This memo reports a search among 12 iodine-doped crystals for one with a substitution energy of 0.43 eV, to within 0.10 eV. Candidates are calculated one after another with PBEsol using VASP. For each candidate, the change in volume per atom is already known from earlier calculations:

```
candidate   crystal structure                     defect  change in volume (%)
Be3CdSe3S                 R3m  I-doped, cell of 32 atoms                 3.003
ZnS               zinc blende  I-doped, cell of 32 atoms                 4.030
ZnGeCS             I2_12_12_1  I-doped, cell of 32 atoms                 2.990
Hg2TeS                    R3m  I-doped, cell of 28 atoms                 1.196
MgCdS2                 P4/mmm  I-doped, cell of 32 atoms                 3.286
VTl3Se4                 I-43m  I-doped, cell of 32 atoms                 1.843
Cd4Te3Se                P-43m  I-doped, cell of 32 atoms                 2.731
KCu4S3                 P4/mmm  I-doped, cell of 32 atoms                 3.712
Cd3TeS2                Cmc2_1  I-doped, cell of 36 atoms                 1.421
MgHgTeSe                  R3m  I-doped, cell of 32 atoms                 1.431
LiInAsCl                  R3m  I-doped, cell of 28 atoms                 1.915
SbAs3Te5Se                 P1  I-doped, cell of 30 atoms                 0.731
```

Among iodine-doped crystals, a larger change in volume per atom has mostly gone with a higher substitution energy in earlier results, and the search uses this as a guide.

First up is I-doped MgHgTeSe, at -0.07 eV. Too low. Moving to a larger change in volume per atom, the next candidate is I-doped LiInAsCl (1.915 %), which gives 0.70 eV. From the last two results, a linear estimate calls for a change in volume per atom of roughly 1.745 %. Next is I-doped VTl3Se4, with 1.843 %, returning 0.39 eV. Target of 0.43 eV met. This crystal is the one the search was after.